Suppose an ionisation energy of 5.24 eV is required, within 0.10 eV. Which of 14 films that contain tantalum provides it? We calculate candidates one at a time, using VASP with PBE. From earlier calculations we already have the mean nearest-neighbour distance for every candidate:

| candidate | crystal structure | film | mean nearest-neighbour distance (Å) |
|---|---|---|---|
| LiTaO3(0001) | R-3 | 9.7 Å | 1.955 |
| Ba2YTaO6(110) | Fm-3m | 12.0 Å | 2.168 |
| NaTaO3(001) | Pnma | 5.5 Å | 1.978 |
| YTaO4(100) | I-4m2 | 4.0 Å | 1.969 |
| Li2TaSbO6(11-20) | R-3 | 7.8 Å | 1.929 |
| TaAs(100) | I4_1md | 3.5 Å | 2.540 |
| TiTaO4(010) | Cmmm | 3.4 Å | 1.970 |
| LaTaN2F2(110) | Cmc2_1 | 7.5 Å | 2.007 |
| TaAlO4(110) | I4_1md | 9.2 Å | 1.881 |
| K2TaAgS4(010) | Fddd | 13.5 Å | 2.562 |
| TaNbSe3(010) | P2_1/m | 5.2 Å | 2.535 |
| TaInS2O2(100) | Cmmm | 6.8 Å | 2.077 |
| Li2TaNbO6(11-20) | R-3 | 10.4 Å | 1.905 |
| TaNO(010) | P2_1/c | 7.6 Å | 1.976 |

Earlier results for films that contain tantalum show that those with a larger mean nearest-neighbour distance mostly have a lower ionisation energy. This guides the choice of the next candidate.

To start, we take YTaO4(100), which gives 7.00 eV.

Too high, then. Next is Ba2YTaO6(110), whose mean nearest-neighbour distance of 2.168 Å is larger, and it yields 5.20 eV.

Since this crystal meets the target, the search is complete after two runs.